**Matching a wanted band gap within crystals that contain rubidium**

Among 15 crystals that contain rubidium, we are looking for a band gap of 2.74 eV, within 0.20 eV, calculating one candidate after another with HSE03 in VASP. Before these calculations, we relaxed all structures with PBEsol. Here is the mean atomic mass of each candidate, which we already know:

| candidate | structure | mean atomic mass (u) |
|---|---|---|
| Rb2KBiF6 | Fm-3m | 53.30 |
| Rb2Se | antifluorite | 83.30 |
| CsRb3CuIrC4 | P3m1 | 69.31 |
| CsRbHfI6 | F-43m | 128.70 |
| RbPb2AsBr2 | P-6m2 | 122.43 |
| Cs3RbCuIrC4 | P3m1 | 78.80 |
| RbO | Immm | 50.73 |
| RbMgF3 | cubic perovskite | 33.35 |
| RbNaTiO3 | C2/c | 34.05 |
| CsRbGeI6 | F-43m | 116.93 |
| CsRbPdCl6 | F-43m | 59.72 |
| Rb2NaTi2AgO6 | C2 | 41.13 |
| CsRbSnCl6 | F-43m | 61.09 |
| RbSr2AsBr2 | P-6m2 | 82.57 |
| Rb4WS4 | P-43m | 72.66 |

Previous calculations on crystals that contain rubidium show a pattern: where the mean atomic mass is higher, the band gap is mostly smaller. This steers our choice.

We began with CsRbGeI6, whose band gap comes out at 0.00 eV. The result is below the target, so the next pick has a lower mean atomic mass. That is Rb2Se, with 83.30 u, and it gives 2.57 eV. This crystal meets the target of 2.74 eV, which completes the search.